Which of 10 crystals that contain indium reaches a mean nearest-neighbour distance of 2.3171 Å, within 0.0300 Å? Each candidate is calculated in turn with PBEsol in VASP 6.6.1.

The mean atomic mass of each candidate is already known and is listed below.

```json
[
  {"candidate": "AlGa2InBi3As", "structure": "Cm", "mean atomic mass (u)": 122.89},
  {"candidate": "GaIn4BP6", "structure": "Cm", "mean atomic mass (u)": 60.47},
  {"candidate": "GaIn2B3N6", "structure": "Cm", "mean atomic mass (u)": 34.65},
  {"candidate": "In4Te3S3", "structure": "P1", "mean atomic mass (u)": 93.83},
  {"candidate": "InB4Sb5", "structure": "R3m", "mean atomic mass (u)": 76.69},
  {"candidate": "In3TlSb4", "structure": "P3m1", "mean atomic mass (u)": 129.49},
  {"candidate": "In2MoB2", "structure": "Imm2", "mean atomic mass (u)": 69.44},
  {"candidate": "Sc6AlInN8", "structure": "Cm", "mean atomic mass (u)": 32.72},
  {"candidate": "In3Au2Pd", "structure": "Cmmm", "mean atomic mass (u)": 140.80},
  {"candidate": "Zr2InAu2", "structure": "P4/mbm", "mean atomic mass (u)": 138.24}
]
```

Among crystals that contain indium, a higher mean atomic mass has mostly come with a larger mean nearest-neighbour distance in earlier results, which guides the selection. For Zr2InAu2, the first candidate, the mean nearest-neighbour distance comes out as 2.7873 Å. Too high. Moving to a lower mean atomic mass, the next candidate is InB4Sb5 (76.69 u), which gives 2.3300 Å. This crystal is therefore the one sought, found after two runs.